Among 12 crystals of space group P-62m, we look for one whose transverse speed of sound equals 3.0 km/s to within 0.1 km/s. The transverse speed of sound is calculated with PET-OMat-S in UPET 0.3.1, one candidate after another.

The table below gives the volume per atom of every candidate, taken from earlier calculations.

| candidate | volume per atom (Å³) |
|---|---|
| ScAuP | 17.4 |
| TiTaSi | 15.8 |
| NbMnB | 11.2 |
| Ca3Ag3SbAs2 | 23.0 |
| Zr3Co3SiGe2 | 15.3 |
| NbWSi | 15.7 |
| TiNiSi | 13.2 |
| La2Zn6Sn3 | 22.4 |
| Hf3Co3SiGe2 | 14.9 |
| Zr3Ta3NiGe2 | 18.1 |
| VWSi | 14.2 |
| Ti3Co3SiGe2 | 13.5 |

Among crystals of space group P-62m, a larger volume per atom has mostly gone together with a lower transverse speed of sound in earlier results. We use this trend to decide which candidate to try next.

1. We start with Hf3Co3SiGe2, whose transverse speed of sound comes out as 2.7 km/s.
2. To raise the result, a candidate with a smaller volume per atom is selected: Ti3Co3SiGe2 (13.5 Å³), giving 3.5 km/s.
3. A linear estimate from the last two results places the target near a volume per atom of 14.4 Å³. Among those left, VWSi comes closest with 14.2 Å³, and the calculation gives 3.0 km/s.

With 3.0 km/s, VWSi meets the target of 3.0 km/s, after three runs in all.